The goal is a crystal with an ionisation energy of 8.4 eV, within 0.2 eV. The candidates are 14 films that contain germanium. We compute them one after another with HSE06@PBE in GPAW. All structures had been relaxed with PBE before these calculations. The table gives the band gap of the candidates, taken from earlier calculations.

```
candidate         crystal structure                    film  band gap (eV)
GeSe2(100)                     Fdd2                  12.7 Å            1.8
MgGeP2(110)                   I-42d                   6.2 Å            1.3
Ge2SiN4(010)                 P2_1/m                   4.6 Å            1.6
Si3Ge(11-20)                    R3m         3.9 Å, H-capped            2.8
RbKGeF6(11-20)                 P3m1                   8.8 Å            7.5
Ge2SnTe2Se(010)                  Cm                   4.2 Å            1.2
Si2Ge(001)                     C2/m        22.5 Å, H-capped            1.2
SiGe2(001)                     Cmcm        16.4 Å, H-capped            0.8
MgGeO3(001)                    C2/c                   7.7 Å            3.5
SrMoGeO6(11-20)                P312                  10.3 Å            4.1
Ge15As2N18(0001)                  –  8 Å, As at the surface            2.0
GeSnO4(010)                    Cmmm                  10.0 Å            2.2
CaMgGe(110)            half-Heusler                   9.6 Å            1.1
ZrGeO4(001)                       –  11 Å, O at the surface            5.6
```

Among films that contain germanium, those with a larger band gap mostly have a higher ionisation energy, according to earlier results. The search uses this trend. The search begins with SiGe2(001). Its ionisation energy is 4.5 eV. Since the value is below the target, we try ZrGeO4(001), with a larger band gap of 5.6 eV. This gives 8.8 eV. Since the value is above the target, we try SrMoGeO6(11-20), with a smaller band gap of 4.1 eV. This gives 8.4 eV. This crystal is therefore the one sought, and the search ends.